Our task is to find the share of Si replaced by Ge at which TiNiSi (half-Heusler) has a band gap of 0.650 eV, within 0.006 eV. Calculations with PBEsol, run in VASP, will answer it. Only the settings 0, 25, 50, 75 and 100 % are open to calculation, and no values in between can be tried.

At 25 %, the starting point, the result is 0.734 eV. We are above the target, and one run cannot show the way. A second run, at 75 %, gives 0.676 eV.

A linear estimate from the last two runs puts the target near 97 %. The nearest setting we can use is 100 %, and it gives 0.647 eV. That is close enough to the target of 0.650 eV, so we stop.

The table below lists all runs described above, in the order in which they were carried out.

| share replaced (%) | band gap (eV) |
|---|---|
| 25 | 0.734 |
| 75 | 0.676 |
| 100 | 0.647 |